We look for a crystal with a surface energy of 0.32 J/m², within 0.02 J/m², among 9 films that contain cadmium, calculating one candidate after another with PBEsol in the unnamed plane-wave code.

The mean nearest-neighbour distance of every candidate is known from earlier calculations and is listed here.

```json
[
  {"candidate": "HgCdTe2(11-20)", "crystal structure": "P3m1", "film": "4.6 Å", "mean nearest-neighbour distance (Å)": 2.7275},
  {"candidate": "Cd5HgO6(010)", "crystal structure": "C2/m", "film": "5.0 Å", "mean nearest-neighbour distance (Å)": 2.2753},
  {"candidate": "Cd2SeS(100)", "crystal structure": "P4/nmm", "film": "4.0 Å", "mean nearest-neighbour distance (Å)": 2.5317},
  {"candidate": "MgZn2Cd2Te5(11-20)", "crystal structure": "R3m", "film": "8.9 Å", "mean nearest-neighbour distance (Å)": 2.6630},
  {"candidate": "CdHgTeSe(11-20)", "crystal structure": "R3m", "film": "8.9 Å", "mean nearest-neighbour distance (Å)": 2.6392},
  {"candidate": "CdAg2SiS4(100)", "crystal structure": "I-42m", "film": "11.0 Å", "mean nearest-neighbour distance (Å)": 2.2439},
  {"candidate": "Cd3SeS2(11-20)", "crystal structure": "P-3m1", "film": "7.7 Å", "mean nearest-neighbour distance (Å)": 2.5606},
  {"candidate": "ZnCd2Hg2S5(010)", "crystal structure": "Cm", "film": "6.1 Å", "mean nearest-neighbour distance (Å)": 2.3991},
  {"candidate": "ZnCdTe2(010)", "crystal structure": "Cm", "film": "6.6 Å", "mean nearest-neighbour distance (Å)": 2.6408}
]
```

For films that contain cadmium, past results indicate that the mean nearest-neighbour distance and the surface energy tend to move in opposite directions. A larger mean nearest-neighbour distance therefore points to a lower surface energy, which informs the next choice. First up is Cd2SeS(100): its surface energy comes out at 0.45 J/m². That is too high, so the next candidate should have a larger mean nearest-neighbour distance: Cd3SeS2(11-20), with 2.5606 Å. It gives 0.60 J/m². Here the rule of thumb fails: the value for Cd3SeS2(11-20) moves away from the target, so the mean nearest-neighbour distance cannot be all that matters. The search carries on. Since the value is above the target, a crystal with a larger mean nearest-neighbour distance comes next. MgZn2Cd2Te5(11-20), whose mean nearest-neighbour distance is 2.6630 Å, yields 0.28 J/m². A straight line through the last two points suggests a mean nearest-neighbour distance near 2.6502 Å. Of those left, ZnCdTe2(010) (2.6408 Å) comes closest, and yields 0.31 J/m². With that result, the search has found its crystal, after four runs.